We want the c-axis product of resistivity and mean free path of WC (WC type) to come to 31.529 ×10⁻¹⁶ Ω m², within 0.060 ×10⁻¹⁶ Ω m², by changing the pressure. Calculations with r2SCAN in the unnamed plane-wave code show when it does. Keep in mind that runs can be done at 0, 2.5, 5 and 7.5 GPa and nowhere in between.

The first run, at 0 GPa, gives 32.000 ×10⁻¹⁶ Ω m².

The first result, taken at an end of the range, was too high. That leaves settings on one side only, so we go on with 2.5 GPa, which yields 31.559 ×10⁻¹⁶ Ω m². This is within the tolerance, so the search stops here.